## Selection among crystals that contain sulfur by volume per atom

The task is to find, among 11 crystals that contain sulfur, one with a volume per atom within 0.4 Å³ of 18.4 Å³. Each candidate requires a separate r2SCAN calculation in the unnamed code.

Known mean atomic mass of the candidates:

| candidate | mean atomic mass (u) |
|---|---|
| HgSnPb2S4 (P2/m) | 107.7 |
| ZnCuS2 (P3m1) | 48.3 |
| Mg2TeS (Cm) | 52.1 |
| Pb6Te3SeS2 (P31m) | 147.4 |
| Nb2Pd3S8 (Pbam) | 58.6 |
| Zn2AlAgS3O (Cm) | 47.2 |
| In4SeS3 (Pm-3m) | 79.3 |
| InTlS2 (I4/mcm) | 95.8 |
| Al2S3 (R-3c) | 30.0 |
| Be3CdTe2S2 (R3m) | 57.3 |
| CdSbS2Br (C2/m) | 75.6 |

Rule from earlier results, limited to crystals that contain sulfur: a higher mean atomic mass mostly goes with a larger volume per atom. This rule guides the choice. Calculation begins with CdSbS2Br, which gives 25.3 Å³. The result exceeds the target. The next candidate has a lower mean atomic mass: Al2S3 (30.0 u), giving 17.2 Å³. From a straight line through the two latest results, the mean atomic mass sought is about 36.8 u, so Zn2AlAgS3O, whose mean atomic mass of 47.2 u is nearest among those remaining, is calculated next. It gives 18.0 Å³. The tolerance is met, and this crystal is the one looked for. The search took three runs.